# Adjusting the biaxial strain in the (010) plane until Ca2TiPtO6 (C2/m) has the required in-plane stress

The question is which biaxial strain in the (010) plane gives Ca2TiPtO6 (C2/m) an in-plane stress of -1.7 GPa, to within 0.4 GPa. I answered it with PBEsol calculations in VASP 6.6.1. Runs are only available at -1, -0.5, +0.5 and +1 %.

Starting at +1 %: 3.8 GPa.
Since more stretching needs more tensile stress and the value so far is too high, +0.5 % is the next setting to try. It gives 1.9 GPa.
Drawing a straight line through the last two results gives about -0.45 %. At -0.5 %, the closest setting, the result is -2.0 GPa.
That is close enough, so the search stops after three runs.